Search for a target ionisation energy among films with (11-20) faces

Using PBE+D3(BJ) in SIESTA 5.4.2, I went through 13 films with (11-20) faces one at a time to find one with an ionisation energy of 3.8 eV, allowing 0.1 eV.

Values of band gap for all candidates were available from earlier calculations, as follows:

| candidate | crystal structure | film | band gap (eV) |
|---|---|---|---|
| CdHgS2(11-20) | P3m1 | 4.2 Å | 2.19 |
| ZnCdTe2(11-20) | R3m | 4.5 Å | 2.36 |
| CdZnS2(11-20) | R3m | 8.0 Å | 2.20 |
| Li3As(11-20) | P6/mmm | 11.3 Å | 0.81 |
| ZnHgSeS(11-20) | P3m1 | 8.3 Å | 1.62 |
| HgCdTe2(11-20) | R3m | 4.6 Å | 1.87 |
| In2AsP(11-20) | R3m | 8.6 Å | 1.13 |
| AlGaSbAs(11-20) | P3m1 | 4.2 Å | 1.65 |
| ZnSe(11-20) | wurtzite | 11.9 Å | 2.09 |
| Ag2BrCl(11-20) | R-3m | 5.9 Å | 0.90 |
| GaInSb2(11-20) | P3m1 | 4.5 Å | 1.35 |
| RbLaCl4(11-20) | R-3m | 7.6 Å | 3.79 |
| Al2PN(11-20) | R3m | 6.9 Å | 1.44 |

In earlier results for films with (11-20) faces, the ionisation energy was mostly higher when the band gap was larger, which I used to pick the next candidate.

The search began with ZnHgSeS(11-20), for which I got 6.0 eV.

The result was above the target, so the next candidate needed a smaller band gap. I chose Ag2BrCl(11-20) (0.90 eV), which gave 5.4 eV.

That was too high, so I took a crystal with a smaller band gap next: Li3As(11-20), with a band gap of 0.81 eV. It gave 3.8 eV.

Since that was close enough to 3.8 eV, this crystal was the one sought.